The goal is a lattice parameter b of 6.2048 Å for In3Cu5O4 (Cm), within 0.0200 Å. The setting varied is the pressure. Calculations use PBE in VASP 6.6.1. Runs are possible only at the following settings: 0, 2.5, 5 and 7.5 GPa.

The search starts at 0 GPa. The result is 6.3384 Å. The value so far is too high. Since pressure usually shortens the lattice parameters, the next setting is taken from the side this points to. That setting is 5 GPa. It gives 6.1090 Å. The linear estimate through the two latest points is 2.9 GPa. Rounded to an available setting, this is 2.5 GPa. The calculation there gives 6.2159 Å. This value lies within the tolerance. The search is complete after three runs.